### Screening crystals that contain carbon for a target maximum zone-centre phonon frequency without LO shift

Which of these 12 crystals that contain carbon has a maximum zone-centre phonon frequency without LO shift of 1436 cm⁻¹, within 20 cm⁻¹? The maximum zone-centre phonon frequency without LO shift is calculated with PBEsol in Quantum ESPRESSO, one candidate at a time.

Earlier calculations already give the bulk modulus for every candidate, as listed here.

| candidate | bulk modulus (GPa) |
|---|---|
| NbC (rock salt) | 321.9 |
| Hf2NbCN2 (I4mm) | 288.8 |
| BPC2 (Pmm2) | 261.6 |
| Ta3AlC (Pm-3m) | 221.3 |
| TiC (rock salt) | 268.7 |
| CaMgC2O6 (R-3) | 95.6 |
| Al2CO (I-42d) | 159.3 |
| HfTi2C3 (I4/mmm) | 256.5 |
| CdNi3C (Pm-3m) | 212.0 |
| ZrGeC2 (P3m1) | 149.3 |
| Zr3HfCN3 (Pm-3m) | 267.0 |
| Hf2TaC2N (P-3m1) | 291.9 |

As a guide, earlier results show that crystals that contain carbon with a higher bulk modulus mostly have a lower maximum zone-centre phonon frequency without LO shift.

1. The first candidate is ZrGeC2, and its maximum zone-centre phonon frequency without LO shift comes out as 668 cm⁻¹.
2. To bring the value up, a crystal with a lower bulk modulus is needed. CaMgC2O6, with a bulk modulus of 95.6 GPa, gives 1442 cm⁻¹.

This crystal is within the tolerance, and the search is complete.